### Selecting from films with (100) faces by work function

Of 12 films with (100) faces, which reaches a work function of 4.380 eV (tolerance 0.090 eV)? Each candidate is calculated in turn with PBE in the unnamed code. Earlier calculations give the following mean nearest-neighbour distance for the candidates.

| candidate | crystal structure | film | mean nearest-neighbour distance (Å) |
|---|---|---|---|
| Si4Ge4SnC(100) | Imm2 | 5.7 Å | 2.2645 |
| Zr2TiTaSi4(100) | – | 8 Å, Ta at the surface | 2.5136 |
| FeCoB2(100) | Pmn2_1 | 9.0 Å | 1.9342 |
| Hf5C2N3(100) | R-3m | 5.6 Å | 2.0716 |
| Sr4PdPb(100) | Pmn2_1 | 5.3 Å | 3.0813 |
| Hf3Ti2N5(100) | C2/m | 9.1 Å | 2.0923 |
| Li2Mg(100) | Cmcm | 4.9 Å | 3.0071 |
| TaMo(100) | Cmmm | 6.5 Å | 2.6505 |
| NbMo5(100) | P2/m | 8.3 Å | 2.5884 |
| Fe3C(100) | Pnma | 10.0 Å | 1.9614 |
| LuNi2Ge2(100) | I4/mmm | 8.1 Å | 2.4480 |
| AlIn2SbP2(100) | I4mm | 7.4 Å | 2.5249 |

For films with (100) faces, mean nearest-neighbour distance and work function have mostly moved in opposite directions in earlier results: a larger mean nearest-neighbour distance, a smaller work function. Candidates are picked accordingly.

1. For Zr2TiTaSi4(100), calculated first, the result is 3.866 eV.
2. Being below the target, this result points to a crystal with a smaller mean nearest-neighbour distance. LuNi2Ge2(100), whose mean nearest-neighbour distance is 2.4480 Å, gives 4.335 eV.

That matches the target within tolerance. The search ends with this crystal.